This search runs through 10 crystals of space group I4mm that contain silicon one at a time, calculating the elastic constant C44 with PBEsol in the unnamed plane-wave code, until one gives 41.6 GPa within 5.0 GPa. Each candidate has a formation energy from earlier calculations. These are listed below.

```
candidate     formation energy (eV/atom)
MoSiGe                            -0.400
VSiGe                             -0.347
BaAuSi2Ge                         -0.469
Ta2V2Si4As3P                      -0.563
ScIrSi3                           -0.684
Ti2V2Si4As3P                      -0.631
HfWSi                             -0.262
WSiGe                             -0.215
BaPdSiGe2                         -0.620
Nb2V2Si4As3P                      -0.608
```

The choice of the next candidate follows a trend from earlier results for crystals of space group I4mm that contain silicon: where the formation energy is higher, the elastic constant C44 is mostly higher as well.

The calculation for VSiGe comes first and yields 178.2 GPa.

The result exceeds the target. Next comes ScIrSi3, whose formation energy is lower at -0.684 eV/atom. Result: 41.3 GPa.

With this result inside the tolerance, the crystal is identified and the search is complete after two runs.